Using VASP 6.6.1 at the HSE06 level, we searched for the biaxial strain in the (010) plane giving Sc3Al4GaN8 (Cm) a mean nearest-neighbour distance of 1.938 Å, within 0.002 Å. Only -2, -1, 0, +1 and +2 % can be used as settings for the runs.

A first calculation at 0 % yields 1.930 Å. The current value is too low. As stretching a crystal usually moves its atoms apart, +2 % is the sensible next step, and it gives 1.948 Å. The last two points, joined by a straight line, meet the target at about +0.9 %. We used +1 %, the nearest setting, which gives 1.939 Å. This is close enough to 1.938 Å, and the search ends after three runs.